The volume per atom of BeS (zinc blende) should reach 19.711 Å³, within 0.300 Å³. The share of S replaced by Te needed for this is found by PBEsol calculations in VASP. Results can be obtained for 0, 16.7, 66.7, 83.3 and 100 %, but not for intermediate or other settings.

We start at 0 % and obtain 14.182 Å³. With the value of the first run too low at the extreme setting, the search can proceed in one direction only. It continues with 16.7 %, giving 15.364 Å³. A straight line through the two latest results meets the target near 78 %, so 83.3 % is run next. It gives 20.619 Å³. Fitting a straight line to the last two runs puts the target near 72 %. At 66.7 %, the nearest available setting, the result is 19.163 Å³. No available setting reaches the target of 19.711 Å³ within tolerance. The results for the neighbouring settings 66.7 % and 83.3 % bracket it, but neither is close enough. The closest is 66.7 %, with 19.163 Å³, and a straight line between the two results reaches the target at about 73 %.